Finding the strain along [001] under uniaxial stress that gives InTlBrCl (P4mm) the wanted density

I want to know at which strain along [001] under uniaxial stress the density of InTlBrCl (P4mm) comes to 5.756 g/cm³, within 0.007 g/cm³. To find out, I run PBE calculations in the unnamed plane-wave code. For this question, I am limited to -1, 0, +1 and +2 %.

I begin at +1 %, which gives 5.660 g/cm³. My result is too low at this point. Since stretching a crystal usually lowers its density, the next setting should be −1 %. It gives 5.756 g/cm³. This is within the tolerance, so the search ends here.